This search looks for a maximum zone-centre phonon frequency without LO shift of 233.8 cm⁻¹, within 10.0 cm⁻¹, among 11 crystals with the cubic Laves structure. Each candidate is calculated in turn with PBE in VASP. The following table lists the volume per atom of every candidate from earlier calculations.

| candidate | volume per atom (Å³) |
|---|---|
| Hg2Bi | 27.32 |
| TaZn2 | 14.96 |
| KPb2 | 37.04 |
| Li2Pb | 21.23 |
| CdPt2 | 18.10 |
| HfV2 | 16.31 |
| LiAg2 | 19.82 |
| Li2Mg | 19.84 |
| TaV2 | 15.13 |
| Au2Pb | 22.28 |
| CsZn2 | 31.57 |

Among crystals with the cubic Laves structure, those with a larger volume per atom mostly have a lower maximum zone-centre phonon frequency without LO shift, according to earlier results. The search uses this trend.

The first candidate is HfV2. Its maximum zone-centre phonon frequency without LO shift comes out as 256.4 cm⁻¹.

The result is too high. We therefore pick a crystal with a larger volume per atom: CdPt2, at 18.10 Å³. It gives 238.3 cm⁻¹.

With this result inside the tolerance, the search identifies this crystal and stops.